To find a crystal with an elastic constant C33 of 317.7 GPa, within 10.0 GPa, candidates from a set of 8 crystals of space group P4mm are calculated one by one. The calculations use PBE in the unnamed plane-wave code.

The following table collects the volume per atom of the candidates, as found in earlier calculations.

```
candidate    volume per atom (Å³)
MoTeO6                      14.03
TiAlCu2                     13.95
Al5NiPt2Ru2                 13.75
HfTi2Pb3O9                  14.30
LaB5C                        9.80
Hf2Si2PBr                   18.09
Hf2Si2PI                    20.04
Hf2Si2PCl                   17.21
```

Among crystals of space group P4mm, earlier results suggest that the elastic constant C33 mostly falls as the volume per atom rises. The search uses this to choose the next candidate. The search begins with Hf2Si2PI, which gives 37.9 GPa. That is below the target. The next candidate therefore has a smaller volume per atom: HfTi2Pb3O9, at 14.30 Å³, which gives 37.6 GPa. The result for HfTi2Pb3O9 moved away from the target, against the rule of thumb. So the volume per atom is not all that counts, and the search continues. To bring the result up, the search picks a crystal with a smaller volume per atom: LaB5C (9.80 Å³). It gives 531.7 GPa. The last result is too high, so a crystal with a larger volume per atom is next: Al5NiPt2Ru2, whose volume per atom is 13.75 Å³. It gives 311.3 GPa. The search stops here, since this crystal is the one that was looked for.